### Adjusting pressure to reach a target lattice parameter c in Ag3Bi2SbS6 (P-3m1)

Target for this search: a lattice parameter c of 18.6044 Å for Ag3Bi2SbS6 (P-3m1), within 0.0400 Å, set by choosing the pressure. The runs are done with PBE in GPAW 26.7.0. For now, the runs are limited to the settings 0, 1.5, 3 and 6 GPa.

A first run at 0 GPa comes out at 19.0161 Å.
Our value at this stage is too high, and pressure usually shortens the lattice parameters. The next setting is therefore 1.5 GPa, with a result of 18.7919 Å.
The linear estimate through the last two points is about 2.8 GPa. At 3 GPa, the nearest setting available, the result is 18.5885 Å.
This lies within the tolerance, so the search ends here.